### Finding the biaxial strain in the (10-10) plane at which Mg (hcp) reaches a given minimum optical phonon frequency

Our task is to locate the biaxial strain in the (10-10) plane that brings the minimum optical phonon frequency of Mg (hcp) to 117 cm⁻¹, within 1 cm⁻¹, by means of PBE+D3(BJ) calculations in VASP. Calculations are available only at the following settings: -1.5, 0, +1.5 and +3 %.

A first calculation at 0 % gives a value of 137 cm⁻¹.

This is too high. With a single run the direction is not yet known, so a second run is made at +3 %. It gives 117 cm⁻¹.

This lies within the tolerance of the target, and the search ends here after two runs.